**Which biaxial strain in its plane yields the wanted minimum direct gap in MoTe2 (single layer)**

At what biaxial strain in its plane does the minimum direct gap of MoTe2 (single layer) reach 0.875 eV, within 0.010 eV? Calculations with r2SCAN in GPAW 26.7.0 answer this. The choice of setting is limited to 0, +1.2, +2.4 and +3.6 %.

Start at 0 %. This gives 1.123 eV. The result is too high, and the first run sat at the edge of the range. So only one direction is left. Running +2.4 % gives 0.944 eV. By a linear estimate, the target lies at about +3.3 %. The closest available setting is +3.6 %, and it gives 0.869 eV. Close enough to the target of 0.875 eV. The search ends after three runs.